Which uniaxial strain along z brings the volume per atom of CdSe (wurtzite) to 27.92 Å³, within 0.04 Å³, was established by successive LDA calculations with the unnamed code. Only the settings 0, +0.6, +1.2, +1.8, +2.4 and +3 % can be examined, as the runs are restricted to these values.

At +0.6 %, the initial run yields 27.27 Å³.

It is known that stretching a crystal usually gives it more volume. As the result so far was too low, the search continued with +1.8 %, yielding 27.60 Å³.

Drawing a straight line through the last two points suggests a setting of about +2.96 %. The calculation at +3 %, the nearest possible value, gives 27.93 Å³.

This lies within the tolerance, and the search ended there.